# Tuning the density of LaAgPb5 (P4/mmm) by biaxial strain in the (001) plane

For LaAgPb5 (P4/mmm), we need the biaxial strain in the (001) plane at which its density comes to 10.53 g/cm³ within 0.01 g/cm³. We find it with PBEsol runs in VASP. Runs can only be done at -0.75, 0, +0.75 and +1.5 %.

Starting at 0 %, the calculation yields 10.61 g/cm³. So far the result is too high. Given that stretching a crystal usually lowers its density, +1.5 % is the natural next step, and it gives 10.51 g/cm³. Next comes +0.75 %, between 0 % and +1.5 %, where the target lies. It gives 10.57 g/cm³. Among the available settings, none meets 10.53 g/cm³ within the tolerance. The two neighbours +0.75 % and +1.5 % enclose it, with +1.5 % closest at 10.51 g/cm³. Linear interpolation between their results gives about +1.25 %.